Target: a density of 2.36 g/cm³ for BN (P-6m2), within 0.01 g/cm³. I vary the strain along [1-100] under uniaxial stress and calculate with rev-vdW-DF2, using VASP. The available settings are -4.5, -3, -1.5 and 0 %, and nothing in between.

Starting point 0 %. Result: 2.33 g/cm³. So far the result is too low. I know that stretching a crystal usually lowers its density. That points to -3 %, and there I got 2.39 g/cm³. The last two points, joined by a straight line, put the target near -1.5 %. Closest available: -1.5 %. It gives 2.36 g/cm³. This is close enough to 2.36 g/cm³. The search ends after three runs.